### Setting the density of Al2Ga3InN6 (Cm) by biaxial strain in the (001) plane

For Al2Ga3InN6 (Cm), we look for the biaxial strain in the (001) plane that brings the density to 5.705 g/cm³, to within 0.020 g/cm³, using LDA calculations in VASP 6.6.1. Runs can be done only at -3, -1.5, 0, +1.5 and +3 %, and at no other settings.

First up is 0 %, giving 5.599 g/cm³.

-1.5 % comes next, because the value is too low and stretching a crystal usually lowers its density. This run gives 5.702 g/cm³.

That is within tolerance of the target, so the search stops here after two runs.